Which of the crystals with the rock-salt structure that contain silicon has the wanted density

This search looks among 13 crystals with the rock-salt structure that contain silicon for a density of 3.9 g/cm³, within 0.2 g/cm³, calculating one candidate at a time with PET-OMAD-S in UPET.

Each candidate's mean atomic mass is known beforehand and shown in the table below.

```
candidate  mean atomic mass (u)
NbSi                         60
TiSi                         38
SiC                          20
PdSi                         67
VSi                          40
GaSi                         49
PtSi                        112
SiGe                         50
SiPb                        118
RuSi                         65
InSi                         71
HfSi                        103
SiSn                         73
```

For crystals with the rock-salt structure that contain silicon, earlier results indicate that the density is mostly higher where the mean atomic mass is higher, which informs the choice of candidate. The first candidate is RuSi, with a density of 7.7 g/cm³. SiC follows, as its mean atomic mass of 20 u is lower and the last result was too high. The result is 4.0 g/cm³. That value lies within the tolerance, and the search among crystals ends here after two runs.